## What pressure gives NiSi2 (fluorite) the maximum zone-centre phonon frequency without LO shift we want?

The question here is which pressure brings the maximum zone-centre phonon frequency without LO shift of NiSi2 (fluorite) to 340 cm⁻¹, within 1 cm⁻¹. We answer it with PET-MAD-S 1.6 calculations in UPET. Only 0, 1.5, 3 and 4.5 GPa are available as settings for the runs.

At 4.5 GPa, the first calculation comes out at 346 cm⁻¹. The opening run sat at one end of the range of settings, and its value was too high. With only one direction left to explore, we move to 1.5 GPa, which produces 335 cm⁻¹. The linear estimate from the last two runs is about 2.9 GPa. The nearest setting to that is 3 GPa, and the run there gives 340 cm⁻¹. This is close enough to the target of 340 cm⁻¹, and the search stops.